**Determination of the share of Ga replaced by In at which Ga3AsP2 (Cmc2_1) attains a target shear modulus**

The aim was to find the share of Ga replaced by In for which the shear modulus of Ga3AsP2 (Cmc2_1) equals 27.85 GPa to within 0.50 GPa. To this end, PET-OMAD-S calculations were run with UPET. Calculations can be performed only at the following settings: 16.7, 66.7, 83.3 and 100 %.

At 83.3 %, a value of 29.56 GPa was obtained in the first run. With the value above the target and only one run available, a second point was required. At 66.7 %, 31.62 GPa was obtained. According to a straight line through the last two runs, the target lies at about 97 %. The closest setting available, 100 %, gave 27.96 GPa. The target is reached at 100 %, with 27.96 GPa. The search was thus completed after three runs.